I searched 10 crystals of space group Imm2 that contain selenium for a density of states near the Fermi level of 0.30 states/eV per atom, allowing 0.02 states/eV per atom either way, calculating one candidate at a time with PBEsol in VASP 6.6.1. Earlier calculations give the volume per atom for all candidates. I list them below.

\begin{tabular}{lr}
\hline
candidate & volume per atom (Å³) \\
\hline
Zn2SnSeS2 & 19.151 \\
CdHg2TeSe2 & 24.305 \\
Ti2SeS & 15.439 \\
SrCaSn2Se6 & 27.498 \\
Zn2SnTeSe2 & 22.258 \\
SrSn2PbSe6 & 27.883 \\
BiSb3Te5Se & 30.181 \\
BiSbTe2Se & 29.726 \\
Hf2SeS & 17.677 \\
GaSbTe2Se & 26.530 \\
\hline
\end{tabular}

Among crystals of space group Imm2 that contain selenium, the earlier calculations mostly pair a larger volume per atom with a higher density of states near the Fermi level. I applied this rule only to crystals of space group Imm2 that contain selenium when choosing the next candidate.

The search began with BiSbTe2Se, which gave a density of states near the Fermi level of 0.65 states/eV per atom.

That is too high, so I moved to a crystal with a smaller volume per atom: Zn2SnSeS2, at 19.151 Å³. It gave 0.21 states/eV per atom.

A linear estimate from the last two results points to a volume per atom of about 21.314 Å³. Among those left, Zn2SnTeSe2 with 22.258 Å³ comes closest, and its result was 0.27 states/eV per atom.

The last two results place the target at a volume per atom of about 23.811 Å³ on a straight line. Nearest among the remaining crystals is CdHg2TeSe2 (24.305 Å³), which gave 0.48 states/eV per atom.

After four runs, I stopped the search without a match. Judging from the results so far and the rule that guided the search, the wanted crystal should have a volume per atom between 22.258 Å³ and 24.305 Å³, but none of the untried candidates lies in that range. The closest result was that of Zn2SnTeSe2, at 0.27 states/eV per atom.